At which biaxial strain in the (11-20) plane does the mean nearest-neighbour distance of TiCo6Ge6 (P6/mmm) reach 2.431 Å, within 0.003 Å? This is answered with PBEsol calculations in VASP. The accessible settings are limited to -2, -1, 0, +1 and +2 %, and no intermediate values can be run.

The search starts at −1 %, which gives 2.395 Å.

Because stretching a crystal usually moves its atoms apart, a value that is too low indicates which side to search next. The choice is 0 %, giving 2.416 Å.

Next, a linear estimate through the last two runs gives about +0.7 %, so the run is made at +1 %, the nearest available. It gives 2.430 Å.

The search is complete, since this value is within the tolerance.

The table below gives every run from this study in the order it was carried out.

```
strain (%)  mean nearest-neighbour distance (Å)
−1                                        2.395
0                                         2.416
1                                         2.430
```